Question: which of 11 crystals of the CdI2 type has a density of 4.5 g/cm³, within 0.2 g/cm³? The density is calculated with PBE+D3(BJ) in the unnamed plane-wave code, one candidate at a time. For all candidates, the mean atomic mass is already available:

<table>
<tr><th>candidate</th><th>mean atomic mass (u)</th></tr>
<tr><td>VS2</td><td>38</td></tr>
<tr><td>HfS2</td><td>81</td></tr>
<tr><td>MgH2</td><td>9</td></tr>
<tr><td>W2C</td><td>127</td></tr>
<tr><td>CdI2</td><td>122</td></tr>
<tr><td>TaS2</td><td>82</td></tr>
<tr><td>AgI2</td><td>121</td></tr>
<tr><td>ZrSe2</td><td>83</td></tr>
<tr><td>BiH2</td><td>70</td></tr>
<tr><td>NbH2</td><td>32</td></tr>
<tr><td>GeI2</td><td>109</td></tr>
</table>

Guide: among crystals of the CdI2 type, earlier results link a higher mean atomic mass with a higher density in most cases.

1. The first candidate is W2C. Its density comes out as 16.9 g/cm³.
2. Too high, so next a crystal with a lower mean atomic mass: MgH2, at 9 u. It gives 1.4 g/cm³.
3. Drawing a straight line through the last two results gives a mean atomic mass of about 33 u. The closest remaining crystal is NbH2, at 32 u, with 6.1 g/cm³.

All three runs are done, and none gives the wanted crystal. By the search rule and the results, its mean atomic mass should be between 9 u and 32 u, but no untried candidate falls there. The closest result was 6.1 g/cm³, for NbH2.